This memo tracks a search on YAgSeO (R3m). The pressure is varied until the change in volume per atom is -8.4 % within 0.4 %. All runs use PET-OMAD-S in UPET. Runs are possible at 4, 8, 12 and 16 GPa only.

Start at 16 GPa. Result: -13.7 %. Run one was made at an extreme setting and came out too low. That leaves settings on one side only. 12 GPa is next, with a result of -11.4 %.

A linear estimate puts the target near 6.8 GPa. The run at 8 GPa, the nearest available, gives -8.4 %. The target was -8.4 %. This result is within the tolerance, so the search stops.

The runs above are summarized in the table below, oldest first.

```
pressure (GPa)  change in volume (%)
16                             -13.7
12                             -11.4
8                               -8.4
```